Using PBEsol in VASP 6.6.1, I searched for the biaxial strain in the (100) plane at which Al2Ga4As5P (Cm) has a density of 4.47 g/cm³, with a tolerance of 0.02 g/cm³. Because the available runs cover just -1.5, 0, +1.5 and +3 %, the question can only be answered to the resolution of these settings.

At 0 %, the first calculation gives 4.58 g/cm³.
It is known that stretching a crystal usually lowers its density. As the result up to this point was too high, this pointed towards +1.5 %, which gave 4.47 g/cm³.
The result is within the tolerance of the target, so the search finished after two runs.